## Search for a target maximum zone-centre phonon frequency without LO shift among crystals that contain silicon

The aim is to find, among 15 crystals that contain silicon, a crystal whose maximum zone-centre phonon frequency without LO shift equals 969.9 cm⁻¹ to within 30.0 cm⁻¹. Candidates are evaluated successively by PBEsol calculations with VASP. Known values of mean atomic mass for the candidates are given below.

| candidate | structure | mean atomic mass (u) |
|---|---|---|
| MnCoIrSi | F-43m | 83.5 |
| Si4GeC5 | I-4 | 24.5 |
| ZrSi3O8 | Fmm2 | 25.3 |
| PtSi | P2_13 | 111.6 |
| SiGeP2O | Cc | 35.7 |
| PtIrSi | half-Heusler | 138.5 |
| HfSi2SnO8 | Immm | 40.1 |
| Hf2SiSn | P2_1/m | 125.9 |
| ZrSiGe2 | P-4m2 | 66.1 |
| HfSiO4 | P-42_1m | 45.1 |
| Hf2SiGeO8 | Cmmm | 48.8 |
| HfTi2SiO8 | Pmm2 | 35.9 |
| Si3Sn | P-3m1 | 50.7 |
| NiIr2Si6 | I4/mmm | 68.0 |
| ZrRu2Si2 | I4/mmm | 69.9 |

For crystals that contain silicon, prior data suggest that the mean atomic mass and the maximum zone-centre phonon frequency without LO shift move in opposite directions: a higher mean atomic mass mostly coincides with a lower maximum zone-centre phonon frequency without LO shift. This relation is used to guide the search. The initial candidate, Si3Sn, returns a maximum zone-centre phonon frequency without LO shift of 467.9 cm⁻¹. The result being too low, the search proceeds to ZrSi3O8, whose mean atomic mass of 25.3 u is lower. It returns 1177.9 cm⁻¹. A linear estimate from the two most recent results suggests a mean atomic mass of approximately 32.7 u. The nearest remaining candidate is SiGeP2O, with 35.7 u, which yields 832.1 cm⁻¹. The search thus closes without a result. Within the framework of the guiding rule, the results indicate that the wanted crystal should have a mean atomic mass from 25.3 u to 35.7 u, a range that contains none of the untried candidates. The closest result, obtained for SiGeP2O, was 832.1 cm⁻¹.